Among 9 crystals of space group I4/m that contain oxygen, the one with a volume per atom of 13.8 Å³ is to be found, to within 0.1 Å³. The candidates are calculated one at a time in UPET 0.3.1 with PET-OMat-S.

The following table lists the mean atomic mass of each candidate, which is already known.

| candidate | mean atomic mass (u) |
|---|---|
| Ca2VBiO6 | 43.61 |
| Ca2VAsO6 | 30.20 |
| Sr2HfNbO6 | 54.26 |
| Ca2ScTaO6 | 40.21 |
| Ca2VSbO6 | 34.89 |
| Ba2WPbO6 | 76.17 |
| Sr2TaInO6 | 56.70 |
| Ca2LiRuO6 | 28.42 |
| Sr2TaAlO6 | 47.92 |

From earlier results it is known that, for crystals of space group I4/m that contain oxygen, the volume per atom is mostly larger when the mean atomic mass is higher. This rule, which is limited to crystals of space group I4/m that contain oxygen, is followed here.

A value of 16.8 Å³ is obtained for Ba2WPbO6, the first candidate.

This result is too high, so a crystal with a lower mean atomic mass is chosen next: Sr2TaAlO6, whose mean atomic mass is 47.92 u. It gives 12.1 Å³.

A linear estimate from the last two results gives a mean atomic mass of about 58.14 u for the target. Among those left, Sr2TaInO6 is nearest with 56.70 u. It gives 13.8 Å³.

Since the result is close enough to the target, 13.8 Å³, this crystal is taken as the answer.